The question addressed here is at which pressure the band gap of Sr2TiO4 (I4/mmm) reaches 3.515 eV, within 0.009 eV, and it is answered by HSE06 calculations in VASP 6.6.1. Before these calculations were carried out, the crystal structures had been relaxed with a different method, PBEsol. Calculations are available only at 0, 5, 10 and 15 GPa, so the answer can be given only in terms of these settings.

At 0 GPa, the initial run produces 3.453 eV.

With the first run at one end of the range producing a value that was too low, only settings lying on one side were left to examine. Of these, 10 GPa came next, and the result was 3.575 eV.

Drawing a straight line through the two most recent runs places the target at roughly 5.1 GPa, so the next run is made at the nearest available setting, 5 GPa, and gives 3.518 eV.

Since this agrees with the target of 3.515 eV within the tolerance, no further runs are needed.